For TiSnS4 (P-3m1), the pressure is sought at which the band gap equals 0.49 eV within a tolerance of 0.02 eV. The calculations use TASK in GPAW. Before these calculations, the structures were relaxed with PBE+D3(BJ). At settings other than 0, 1, 2 and 3 GPa, no runs could be done.

The search begins at 0 GPa, where the result is 0.75 eV. The value from the first run is too high, and that run used the extreme setting. Accordingly, the search continues on the one remaining side with 1 GPa, which gives 0.62 eV. A straight line fitted through the two latest points meets the target near 2.0 GPa. The closest setting available, 2 GPa, yields 0.50 eV. Since this value satisfies the tolerance, the search terminates after three runs.